**Finding the pressure that gives LiAl (Fd-3m) the wanted Fermi velocity**

We look for the pressure that gives LiAl (Fd-3m) a Fermi velocity of 5.33 ×10⁵ m/s, within 0.02 ×10⁵ m/s. Each run is a PBE calculation in Elk. The structures used here come from an earlier relaxation with r2SCAN, which is another method. Pick the setting from this list: 0, 4, 8 and 12 GPa. Other values cannot be run.

At 8 GPa, the first run gives 5.30 ×10⁵ m/s.

The result is below the target. To find the direction, we run at 12 GPa. This gives 5.21 ×10⁵ m/s.

The result moved away from the target. So we turn around and run at 4 GPa. The result is 5.38 ×10⁵ m/s.

The target 5.33 ×10⁵ m/s lies between the results for 4 GPa and 8 GPa. These two settings are neighbours. Neither result is within the tolerance. The closest is 8 GPa, with 5.30 ×10⁵ m/s. A straight line between the two results reaches the target at about 6.5 GPa.